The aim of this search is a maximum zone-centre phonon frequency without LO shift of 533.22 cm⁻¹ within 9.00 cm⁻¹ among 11 crystals of space group R-3m that contain oxygen. The maximum zone-centre phonon frequency without LO shift of each candidate was calculated individually with PET-OMat-S in UPET. The table below gives the mean nearest-neighbour distance of every candidate, taken from earlier calculations.

| candidate | mean nearest-neighbour distance (Å) |
|---|---|
| LuAgO2 | 2.12 |
| CaPt4O8 | 2.10 |
| Ca3Mn2O8 | 1.84 |
| ScAuO2 | 2.08 |
| Li2Cr3SO8 | 1.88 |
| CuAg2O2 | 2.22 |
| KLaO2 | 2.58 |
| CuPdO2 | 1.97 |
| LiGaO2 | 2.06 |
| Li3AlNi3O8 | 1.96 |
| KGdO2 | 2.48 |

For crystals of space group R-3m that contain oxygen, earlier calculations show that the maximum zone-centre phonon frequency without LO shift mostly falls as the mean nearest-neighbour distance rises: a larger mean nearest-neighbour distance usually comes with a lower maximum zone-centre phonon frequency without LO shift. This guided my choice.

1. For the first candidate, Li3AlNi3O8, the calculation gives 616.54 cm⁻¹.
2. To bring the result down, I turned to CaPt4O8, which has a larger mean nearest-neighbour distance of 2.10 Å. Its result is 536.17 cm⁻¹.

This crystal is therefore the one I was looking for.